The aim here is to find the biaxial strain in the (0001) plane at which the volume per atom of GaIn3Se3S (P3m1) reaches 28.05 Å³, within 0.06 Å³. The calculations use PBE+D3(BJ) in the unnamed plane-wave code. The settings available for the runs were -1.2, 0, +1.2 and +2.4 %, and no others.

The first run, at 0 %, gives 27.31 Å³. The value so far is too low. Since stretching a crystal usually gives it more volume, the next setting should lie on the side that corrects this, so we try +2.4 %, which gives 28.05 Å³. That is close enough to the target of 28.05 Å³, and the search stops after two runs.